For ScMn2Sb2 (P-3m1), the biaxial strain in the (0001) plane was sought at which the in-plane stress equalled -1.0 GPa to within 0.2 GPa. The runs used PBEsol in GPAW. The workflow allowed runs at -2.4, -1.2, +1.2 and +2.4 % and at no other settings.

At +1.2 %, the first run gave 1.3 GPa. The current value was too high, and more stretching needs more tensile stress. Accordingly, -2.4 % was chosen as the next setting. Its run gave -1.6 GPa. Following a straight line through the last two points, the target was expected at about -1.7 %. The next run, at -1.2 %, gave -1.1 GPa. This met the tolerance, and no further runs were needed. In total, three runs were made.

The table below lists every run described above, in the order in which it was carried out.

```
strain (%)  in-plane stress (GPa)
1.2                           1.3
-2.4                         -1.6
-1.2                         -1.1
```